Goal: a minimum direct gap of 0.6 eV, within 0.1 eV, among 12 crystals of space group I-4m2. Candidates are run singly with MS2 in GPAW. The calculations used structures previously relaxed with PBEsol. Each candidate's mean atomic mass is known in advance:

```
candidate  mean atomic mass (u)
MgZn2S3                      42
MgScS2I                      52
In3SbP2                      88
Ga3AsP2                      58
Al2GaP3                      36
Y2TeSe2                      93
MgScSe2I                     71
LaTaO4                       64
AlIn2Sb3                    104
YTaO4                        56
MgScTe2I                     90
ZnCd2Se3                     88
```

Earlier results for crystals of space group I-4m2 mostly pair a higher mean atomic mass with a smaller minimum direct gap. The next candidate is chosen on that basis.

Candidate one, MgZn2S3, yields 3.0 eV. The result is above target. Next is Y2TeSe2, with a higher mean atomic mass of 93 u, giving 0.9 eV. Estimating linearly, the target corresponds to a mean atomic mass of about 100 u. AlIn2Sb3, at 104 u, is run next and gives 0.7 eV. The result lies within the tolerance, so the search stops at this crystal.